Question: which of the 14 films that contain magnesium has an ionisation energy of 4.76 eV, within 0.10 eV? The ionisation energy is calculated with HSE06 in VASP 6.6.1, one candidate at a time. Structures: relaxed with PBEsol before these calculations.

Band gap of the candidates, from earlier calculations:

<table>
<tr><th>candidate</th><th>crystal structure</th><th>film</th><th>band gap (eV)</th></tr>
<tr><td>Mg5Se2S3(010)</td><td>Cm</td><td>8.2 Å</td><td>4.01</td></tr>
<tr><td>MgGeO3(100)</td><td>C2/m</td><td>18.5 Å</td><td>4.62</td></tr>
<tr><td>SrMg4PbC2O2(11-20)</td><td>–</td><td>8 Å, Pb at the surface</td><td>1.12</td></tr>
<tr><td>Mg4TeSeS2(11-20)</td><td>P3m1</td><td>8.4 Å</td><td>3.36</td></tr>
<tr><td>Mg5TeS4(100)</td><td>I-4m2</td><td>6.2 Å</td><td>2.69</td></tr>
<tr><td>Mg3TeSeS(100)</td><td>Imm2</td><td>6.4 Å</td><td>2.98</td></tr>
<tr><td>Mg3HF5(110)</td><td>–</td><td>10 Å, H at the surface</td><td>4.90</td></tr>
<tr><td>Mg2Zn2TeSe3(11-20)</td><td>–</td><td>8 Å, Te at the surface</td><td>3.18</td></tr>
<tr><td>Mg5Si5As8P2(11-20)</td><td>–</td><td>10 Å, P at the surface</td><td>1.05</td></tr>
<tr><td>Mg5ZnO6(010)</td><td>Cmmm</td><td>19.0 Å</td><td>3.95</td></tr>
<tr><td>MgZnPI(11-20)</td><td>P3m1</td><td>6.4 Å</td><td>2.49</td></tr>
<tr><td>Mg2SnS3(010)</td><td>Immm</td><td>8.2 Å</td><td>1.62</td></tr>
<tr><td>CaMgSi(010)</td><td>–</td><td>9 Å, Mg at the surface</td><td>0.69</td></tr>
<tr><td>MgZnHgTe3(11-20)</td><td>P3m1</td><td>9.0 Å</td><td>2.19</td></tr>
</table>

Among films that contain magnesium, a larger band gap has mostly gone with a higher ionisation energy in earlier results. The choice of candidate follows this trend.

1. The first candidate is Mg5TeS4(100). Its ionisation energy: 5.53 eV.
2. Too high, so a crystal with a smaller band gap is next: MgZnHgTe3(11-20), with band gap 2.19 eV. It gives 5.77 eV.
3. Against the rule of thumb, MgZnHgTe3(11-20) moved the result away from the target. Band gap alone does not decide, and the search goes on. Since the last result is too high, the next candidate has a smaller band gap: SrMg4PbC2O2(11-20), at 1.12 eV, giving 4.26 eV.
4. The linear estimate for the band gap is about 1.47 eV, and of the remaining candidates Mg2SnS3(010) comes nearest, with 1.62 eV. It gives 4.70 eV.

The target is 4.76 eV, and this crystal meets it. Total: four runs.